Which of 10 crystals that contain germanium has a band gap of 5.863 eV, within 0.100 eV? The candidates are calculated one by one with HSE06 in the unnamed plane-wave code. The crystal structures used here had previously been relaxed with r2SCAN. The table below lists the candidates together with their mean atomic masses, which are already known.

\begin{tabular}{lr}
\hline
candidate & mean atomic mass (u) \\
\hline
Ge4SnTe2S3 (I4mm) & 76 \\
ScCuGe (P-62m) & 60 \\
Si3Ge11 (R3m) & 63 \\
Si3Ge2 (R-3m) & 46 \\
ScGaSiGeO7 (P1) & 30 \\
Si3Ge5 (R3m) & 56 \\
ZnGeN2 (Pna2\_1) & 42 \\
Si5Ge2Sn (Cm) & 51 \\
Fe2Co3Ge (P-3m1) & 60 \\
MgGe2TeO6 (Fm-3m) & 39 \\
\hline
\end{tabular}

Earlier results for crystals that contain germanium show that those with a higher mean atomic mass mostly have a smaller band gap. This guides the choice of candidates. For Si3Ge11, the first candidate, the calculated band gap is 0.985 eV. This is too low, so a crystal with a lower mean atomic mass is taken next: ScGaSiGeO7, whose mean atomic mass is 30 u. It gives 5.823 eV. The search is complete, since this crystal meets the target, 5.863 eV.